The question addressed is which pressure brings the volume per atom of SiC (P6_3mc) to 9.53 Å³, within 0.03 Å³. Answers are obtained from Tersoff calculations carried out in LAMMPS. Within this study, a crystal can be evaluated at 0, 5, 10 and 15 GPa only.

A first calculation is made at 0 GPa and returns 10.09 Å³. So far the value is too high. It is known that pressure lowers the volume per atom. The search therefore moves to 10 GPa, and the result is 9.68 Å³. Drawing a straight line through the two most recent points, one expects the target at roughly 13.7 GPa. The run at 15 GPa, the nearest available setting, gives 9.54 Å³. The target of 9.53 Å³ is thereby met within the tolerance, and the search stops here.

All runs of this study are tabulated below in the order of their execution.

| pressure (GPa) | volume per atom (Å³) |
|---|---|
| 0 | 10.09 |
| 10 | 9.68 |
| 15 | 9.54 |